This search looks for the share of In replaced by Al at which the formation energy of In4As3P (Amm2) comes to −0.246 eV/atom, within 0.010 eV/atom, using PBEsol in VASP. The available runs cover 0, 25, 50, 75 and 100 % and no other settings.

A first run at 100 % returns −0.463 eV/atom. The opening run at the extreme setting falls short of the target. This leaves settings on one side only, and 50 % comes next, with a result of −0.316 eV/atom. A straight line through the two latest results meets the target near 26 %, so the next run uses 25 % and returns −0.250 eV/atom. That is within the tolerance, which ends the search after three runs.